Search over 9 crystals of space group P4mm for an elastic constant C44 of 10.70 GPa, to within 1.00 GPa. Calculations: rev-vdW-DF2 in VASP, one crystal at a time.

Table of formation energies for the candidates, taken from earlier calculations:

```
candidate  formation energy (eV/atom)
SnPbO2                         -1.363
ZnPbO2                         -1.179
PbTiO3                         -2.549
Cu2SeS                         -0.116
Ni2SeS                         -0.301
GePbO2                         -1.226
GeSnO2                         -1.327
BaSnO2                         -2.078
Fe2SeS                         -0.457
```

Past results for crystals of space group P4mm: where the formation energy is higher, the elastic constant C44 is mostly lower. Choosing candidates on that basis.

1. Began with Cu2SeS and got 5.39 GPa.
2. Result below target. Next candidate Ni2SeS, whose formation energy of -0.301 eV/atom is lower. It gives 10.60 GPa.

Match found: this is the crystal that was looked for. Search closed.